At which pressure does the band gap of B2PN (P-6m2) equal 0.388 eV, within 0.004 eV? rev-vdW-DF2 calculations in Quantum ESPRESSO are used to answer this. Runs are available at 0, 1.5, 3, 4.5 and 6 GPa and at no intermediate or further settings.

A first run at 0 GPa results in 0.474 eV. With the first run at the edge of the range giving too high a value, the search could only move in one direction. 1.5 GPa was therefore used next and gave 0.450 eV.

From the last two runs, a linear estimate gives roughly 5.4 GPa. The next run is therefore at 6 GPa, the nearest possible setting, and gives 0.386 eV. This is within the tolerance, so the search ends after three runs.